A screen of crystals of space group P3m1 that contain oxygen by maximum zone-centre phonon frequency without LO shift

The aim is to find, among 11 crystals of space group P3m1 that contain oxygen, a crystal with a maximum zone-centre phonon frequency without LO shift of 612.92 cm⁻¹ within 8.00 cm⁻¹. Candidates are calculated one after another with SevenNet-l3i5 in SevenNet. For every candidate, the mean atomic mass is known in advance and given below.

| candidate | mean atomic mass (u) |
|---|---|
| MgZnO2 | 30 |
| Zn2CdHg3O6 | 78 |
| La5ScO9 | 59 |
| Si3CO8 | 19 |
| Ga2CO | 42 |
| YScBi2O6 | 65 |
| LaLuO3 | 72 |
| YAgSO | 61 |
| YAuSO | 83 |
| Tl2CO | 109 |
| In2CO | 64 |

The choice here is guided by earlier results for crystals of space group P3m1 that contain oxygen: a higher mean atomic mass mostly comes with a lower maximum zone-centre phonon frequency without LO shift. Calculating YScBi2O6 first gives a maximum zone-centre phonon frequency without LO shift of 513.53 cm⁻¹. Since the value is too low, we turn to La5ScO9, with a lower mean atomic mass of 59 u. The result is 614.63 cm⁻¹. The result is close enough to 612.92 cm⁻¹, so this crystal is the one the search was looking for.